Crystals that contain magnesium: screening by formation energy

Target: a formation energy of -1.648 eV/atom (within 0.080 eV/atom) among 16 crystals that contain magnesium. Candidates are calculated one at a time with PBEsol using GPAW. The table lists the mean nearest-neighbour distance of every candidate, taken from earlier calculations.

```
candidate,structure,mean nearest-neighbour distance (Å)
Mg3Zn2O5,Immm,2.11
MgAg,R-3m,2.88
Mg6SiTe2C,Fm-3m,2.45
MgZnSeS,R3m,2.38
CaMg2PN,P4/mmm,2.31
MgZnCdO3,Cm,2.00
MgSnS2,P4/mmm,2.75
MgZnTe2,P-4m2,2.68
Mg3ZnSe2S2,Cmm2,2.42
La2Mg5Cd3,C222,2.94
Mg2CdSnO4,P4/mmm,2.24
MgCd3Te2SeS,Pmm2,2.62
MgGeO2,Cmc2_1,1.94
MgMn2Co,F-43m,2.57
Mg3CdSe2S2,Cmm2,2.49
MgTiO3,Imma,1.96
```

Among crystals that contain magnesium, a larger mean nearest-neighbour distance has mostly gone with a higher formation energy in earlier results. The choice of the next candidate relies on this, within crystals that contain magnesium only.

The search begins with CaMg2PN, whose formation energy comes out at -0.867 eV/atom.

The next candidate, MgZnCdO3, has a smaller mean nearest-neighbour distance of 2.00 Å and gives -1.692 eV/atom.

With this result the crystal meets the target of -1.648 eV/atom, after two runs in all.